I searched for the biaxial strain in the (001) plane that gives ZrO2 (P4_2/nmc) a density of 5.915 g/cm³, accepting a deviation of 0.020 g/cm³. All runs used PBEsol with Quantum ESPRESSO. Please keep in mind that only 0, +1.2, +2.4 and +3.6 % can be computed. Intermediate settings are not accessible.

At 0 %, the calculation gives 6.149 g/cm³. At this point the result is too high. It is known that stretching a crystal usually lowers its density, so the search moves to +2.4 %. This gives 5.917 g/cm³. With the result inside the tolerance, the search stops at this point.